## A search over the biaxial strain in the (100) plane for a target density in TaNbSb2 (Imm2)

For TaNbSb2 (Imm2), the task is to find the biaxial strain in the (100) plane at which the density comes to 10.521 g/cm³, give or take 0.010 g/cm³. The runs were done with PBEsol in VASP. Since the calculations can only be done at -1.6, -0.8, 0, +0.8 and +1.6 %, the question really comes down to which of these settings gets closest.

Starting at -0.8 %, the value is 10.447 g/cm³. The current result is too low, and stretching a crystal usually lowers its density. Putting those two together, the next setting to try was -1.6 %. It gave 10.520 g/cm³. This result is within the tolerance, which ends the search.